Question: which of the 13 crystals that contain molybdenum reaches a minimum direct gap of 1.53 eV, within 0.04 eV? It is answered by calculating one candidate at a time with LDA in FLEUR MaX-R8.1. The crystal structures were relaxed beforehand with another method, PBE+D3(BJ).

The mean atomic mass of each candidate is already known:

| candidate | structure | mean atomic mass (u) |
|---|---|---|
| W2Mo2SeS7 | P3m1 | 71.9 |
| WMoTe4 | P-6m2 | 131.7 |
| MoTeSe | P-6m2 | 100.8 |
| WMoTe2Se2 | P-6m2 | 115.5 |
| W3MoSe8 | P-6m2 | 106.6 |
| WMoS4 | Cm | 68.0 |
| W3MoSe2S6 | P3m1 | 83.1 |
| WMoS4 | Pm | 68.0 |
| WMo3Se5S3 | P3m1 | 80.2 |
| WMoTe2Se2 | P3m1 | 115.5 |
| MoSeS | P-3m1 | 69.0 |
| MoSeS | P6_3mc | 69.0 |
| Mo2Te3Se | P3m1 | 108.9 |

For crystals that contain molybdenum, earlier results suggest that a higher mean atomic mass mostly comes with a smaller minimum direct gap. The candidates are picked with this in mind. Starting with MoTeSe, the result is 0.70 eV. Too low. Next is WMoS4 (Cm), chosen for its lower mean atomic mass of 68.0 u, and it gives 1.55 eV. Match found. The search is complete after two runs.